Screening point defects in crystals that contain sulfur for a target change in volume per atom

Calculations with r2SCAN+rVV10 in VASP are run on 16 point defects in crystals that contain sulfur in turn. The aim is a change in volume per atom of -7.423 %. The tolerance is 0.300 %.

Earlier calculations give the distance to the site's neighbours for every candidate. They are listed below.

```
candidate    crystal structure                      defect  mean distance to neighbours (Å)
NbMo3S8                   Pmm2  Sb-doped, cell of 24 atoms                            2.831
ZrSnSe2S2                 P2/m                       25% P                            2.600
TiSnS4                    C2/m                      25% Ga                            2.473
NbW2SnS8                 P-6m2  Se-doped, cell of 36 atoms                            2.594
CdCu2GeS4               Pmn2_1                    12.5% Br                            2.685
W4Te3Se2S3                  Pm                    12.5% Sb                            2.857
HfPtSn2S8                 P3m1  Br-doped, cell of 36 atoms                            2.853
Ta2Mo2TeS7                  Cm                    14.3% As                            2.662
SnSeS                     P3m1  Al-doped, cell of 24 atoms                            2.486
NbWSe3S                   P3m1                    16.7% As                            2.526
Ta2Ag2Te3S3               Amm2                    16.7% As                            2.682
PtSeS                     P3m1                       25% N                            2.234
MnPS3                     C2/m  Sn-doped, cell of 30 atoms                            2.847
HgPbS2                     R3m                      25% As                            2.664
ZrHf2Se4S2                P3m1  Sc-doped, cell of 36 atoms                            2.634
HfSnS4                   P-3m1  Al-doped, cell of 24 atoms                            2.452
```

In earlier results for point defects in crystals that contain sulfur, the distance to the site's neighbours and the change in volume per atom mostly rise together. Candidates with a larger distance to the site's neighbours are therefore expected to have a larger change in volume per atom. This guides the choice.

The search starts with Br-doped HfPtSn2S8. The result is 1.222 %. The value is too high. Al-doped HfSnS4 is calculated next, because its distance to the site's neighbours of 2.452 Å is smaller. The result is -2.875 %. Since the value is too high, the next crystal needs a smaller distance to the site's neighbours. PtSeS with 25% N has a distance to the site's neighbours of 2.234 Å. Its calculated value is -7.557 %. The sought crystal has been found. No further candidates are checked.